I have 11 crystals that contain silicon to choose from, and I want one with an effective hole mass of 0.5 mₑ within 0.1 mₑ. I compute the effective hole mass for one candidate at a time, with r2SCAN in VASP 6.6.1. Earlier calculations already provide the band gap of each candidate. I list these values here.

| candidate | structure | band gap (eV) |
|---|---|---|
| Zn2Si2SbAsP2 | P1 | 1.1 |
| HfTi2SiO8 | Pm | 2.2 |
| ZnSiO3 | Imm2 | 3.3 |
| MgCu2SiSe4 | Pmn2_1 | 1.3 |
| Ti2SiGeO8 | I-4m2 | 3.1 |
| HfSi2GeO8 | P1 | 4.5 |
| Si11Sn | C2 | 0.7 |
| ZrSi7C8 | P3m1 | 0.9 |
| Si6GeSnO16 | C2 | 4.7 |
| Si2GeSnO8 | Cmmm | 3.4 |
| TiSi2O6 | C2 | 4.8 |

I used a trend from earlier results for crystals that contain silicon. Those with a larger band gap mostly also have a larger effective hole mass.

1. Starting with Zn2Si2SbAsP2, I get 0.2 mₑ for the effective hole mass.
2. Since the result is too low, I moved to MgCu2SiSe4, whose band gap is larger at 1.3 eV. The result is 0.5 mₑ.

This crystal is the one that matches the target of 0.5 mₑ, so the search is complete.